# Finding the thickness of a hydrogen-capped film with (110) faces that gives Si (diamond) a target band gap

For Si (diamond), we search for the thickness of a hydrogen-capped film with (110) faces that gives a band gap of 1.51 eV within 0.05 eV, using PBE in Quantum ESPRESSO. Before these calculations, we relax all crystal structures with PBEsol. For this question, the data set offers runs at 3.8, 5.8, 7.7 and 9.6 Å and nowhere else.

The first run, at 9.6 Å, gives 1.05 eV. A value that is too low at the outermost setting leaves only one direction open. The search therefore tries 7.7 Å next and obtains 1.21 eV.

That step points the right way but falls short, so we go further, to 5.8 Å, which yields 1.49 eV. This lies within the tolerance, so the search stops.

All runs mentioned above appear in the table below, from first to last.

```
thickness (Å)  band gap (eV)
9.6                     1.05
7.7                     1.21
5.8                     1.49
```